The goal here is to find the biaxial strain in its plane at which Ge2AsP (single layer) has a mean nearest-neighbour distance of 2.440 Å, within 0.002 Å. We answer this with PBE, using GPAW. The set of allowed settings is limited to 0, +1.5, +3 and +4.5 %.

A first calculation at 0 % yields 2.415 Å. At this point the value is too low. It is known that stretching a crystal usually moves its atoms apart, so the search moves to +1.5 %. The result there is 2.429 Å. From the last two runs, a linear estimate gives about +2.7 %. The run at +3 %, the nearest setting available, yields 2.440 Å. That is close enough to 2.440 Å, and no further runs are needed.